Finding a crystal among crystals that contain silicon that has the wanted band gap

The aim is to find, among 14 crystals that contain silicon, one with a band gap of 5.634 eV, within 0.200 eV. We calculate the band gap for one candidate at a time with PBEsol in SIESTA 5.4.2. All geometries were relaxed with PBE first, and the values here were calculated on those. Here is the mean atomic mass of every candidate, known beforehand:

| candidate | mean atomic mass (u) |
|---|---|
| ZrHfSi2S2 (P4mm) | 65.00 |
| SiO2 (C222_1) | 20.03 |
| Si7GeC8 (P3m1) | 22.83 |
| ZrHfSiGeO8 (I-4m2) | 41.54 |
| ZrSiC2 (P3m1) | 35.83 |
| Si3N4 (P6_3/m) | 20.04 |
| ZnSiSb2 (R3m) | 84.25 |
| NiSi (Pnma) | 43.39 |
| HfNiSi2 (Pmn2_1) | 73.34 |
| SiGe (R-3m) | 50.36 |
| HfNbSiO6 (Imm2) | 43.94 |
| Si6GeC7 (R3m) | 23.23 |
| Al4Ga4Si3GeO20 (P1) | 26.99 |
| Co2NiSi6 (P-3m1) | 38.34 |

In earlier results for crystals that contain silicon, the ones with a higher mean atomic mass have mostly had a smaller band gap. We use this to pick the next candidate. We start with ZnSiSb2, which gives 0.000 eV. Too low. We move to a lower mean atomic mass and try Al4Ga4Si3GeO20 (26.99 u), which gives 3.406 eV. Since that is too low, we pick SiO2, whose mean atomic mass is lower at 20.03 u. Its result is 5.570 eV. This crystal is the one we were after, and the search ends.